Which of 8 films with (110) faces that contain nitrogen has an ionisation energy of 5.577 eV, within 0.090 eV? I calculate the ionisation energy candidate by candidate with r2SCAN in GPAW. The table below lists the band gap of each candidate, taken from earlier calculations.

```
candidate     crystal structure                    film  band gap (eV)
NaNO2(110)                 Imm2                  14.8 Å            2.8
CuSi2N3(110)             Cmc2_1                  14.2 Å            2.4
Si2N2O(110)              Cmc2_1                   9.4 Å            4.3
InN(110)            zinc blende                   3.5 Å            1.3
Ge2N2O(110)              Cmc2_1                   9.8 Å            2.5
NbN(110)                 I4_1md                   7.1 Å            0.2
Al2InN3(110)             Cmc2_1                  14.7 Å            2.1
Al3As2N(110)                  –  12 Å, N at the surface            0.3
```

Among films with (110) faces that contain nitrogen, a larger band gap has mostly gone with a higher ionisation energy in earlier results. I let this guide my choice.

I start with NbN(110). Its ionisation energy comes out as 2.764 eV. The value is below the target. I move to NaNO2(110), whose band gap is larger (2.8 eV), and obtain 5.994 eV. The linear estimate points to a band gap of about 2.5 eV. I take Ge2N2O(110), whose band gap of 2.5 eV is nearest among the remaining ones, and get 6.797 eV. The result for Ge2N2O(110) moved away from the target, against the rule of thumb. The band gap is clearly not all that counts. I continue the search. Since the result exceeds the target, I choose InN(110), with a smaller band gap of 1.3 eV. It yields 5.548 eV. This crystal is the one I was looking for, so the search ends here.